What pressure brings the mean nearest-neighbour distance of Sn2Te6C (C222) to 2.4761 Å, within 0.0020 Å? This was settled by calculations with PET-OMat-S, using UPET 0.3.1. Calculations are restricted to the settings 0, 1, 2 and 3 GPa, and no others can be run.

The search was started at 0 GPa, where 2.4921 Å was obtained. So far the value is too high. The next setting, 1 GPa, was picked on the side indicated by the fact that pressure usually brings the atoms closer together, and it gave 2.4762 Å. The tolerance is met by this value, so the search was concluded.